My aim was to find the share of Au replaced by Ag for which the mean nearest-neighbour distance of MgAu (CsCl type) comes to 2.802 Å with an accuracy of 0.001 Å. I did this with LDA in the unnamed plane-wave code. My calculations are limited to the settings 0, 25, 50, 75 and 100 %.

The first calculation was at 25 %, and the result was 2.789 Å. The first result was too low. To see which direction would bring it up, I also calculated at 0 % and got 2.788 Å.

I had moved in the wrong direction, so my next run was at 75 %, on the other side. The result was 2.796 Å. To go further in the same direction, I ran 100 % next and obtained 2.802 Å. Since this lies within the tolerance, I took it as the final result and stopped.

For reference, the table gives each of these runs in the sequence I ran them.

```
share replaced (%)  mean nearest-neighbour distance (Å)
25                                                2.789
0                                                 2.788
75                                                2.796
100                                               2.802
```